**Looking through crystals of space group C2/m for a target bulk modulus**

Using PBEsol in GPAW 26.7.0, we search 14 crystals of space group C2/m for one with a bulk modulus of 128.18 GPa, allowing a deviation of 4.00 GPa. Candidates are calculated one at a time.

The mean nearest-neighbour distance of each candidate is known from earlier calculations and is listed below.

<table>
<tr><th>candidate</th><th>mean nearest-neighbour distance (Å)</th></tr>
<tr><td>SiGe2</td><td>2.389</td></tr>
<tr><td>Mg3BiAs</td><td>2.738</td></tr>
<tr><td>LiAsSe2</td><td>2.493</td></tr>
<tr><td>Rb2CaHfSe4</td><td>2.875</td></tr>
<tr><td>RbK5Br6</td><td>3.256</td></tr>
<tr><td>ReGe2</td><td>2.534</td></tr>
<tr><td>SrCaMg4Sb4</td><td>2.925</td></tr>
<tr><td>SrCa3O4</td><td>2.387</td></tr>
<tr><td>Bi4PClO4</td><td>2.389</td></tr>
<tr><td>NaLiY2Se4</td><td>2.845</td></tr>
<tr><td>AlGaS3</td><td>2.289</td></tr>
<tr><td>Pt3Se4S2</td><td>2.448</td></tr>
<tr><td>Ca2BiSbO6</td><td>2.092</td></tr>
<tr><td>Sr2BiSbO6</td><td>2.130</td></tr>
</table>

The choice of candidate is guided by earlier results for crystals of space group C2/m, in which a larger mean nearest-neighbour distance mostly came with a lower bulk modulus. We begin with SrCa3O4. Its bulk modulus comes out as 110.28 GPa. Too low. The next choice is AlGaS3, with a smaller mean nearest-neighbour distance of 2.289 Å, and it yields 76.99 GPa. The result for AlGaS3 moved away from the target, against the rule of thumb. So the mean nearest-neighbour distance is not all that counts. The search goes on. Since the result is below the target, we look for a smaller mean nearest-neighbour distance. Ca2BiSbO6, at 2.092 Å, gives 135.57 GPa. The linear estimate from the last two results is a mean nearest-neighbour distance of about 2.117 Å. The closest remaining candidate is Sr2BiSbO6, with 2.130 Å, and it yields 130.73 GPa. With a result this close to 128.18 GPa, this crystal is the answer, found after four runs.